At which share of O replaced by N does the gap between filled and empty levels of YNbO4 (C2/c) reach 0.609 eV, within 0.020 eV? This is determined by calculations with PBEsol in CP2K. All calculations were performed on structures previously relaxed with r2SCAN. No settings other than 0, 3.12, 6.25 and 12.5 % were considered in the calculations.

First, a run at 0 % is performed, giving 3.634 eV. A value that was too high was obtained in the first run, which used one of the two extreme settings. The remaining candidates all lay on one side, and 6.25 % was taken next. The result was 0.537 eV. With the target between the values at 0 % and 6.25 %, 3.12 % is chosen next, giving 0.595 eV. The deviation from the target is within the tolerance. The search was therefore closed.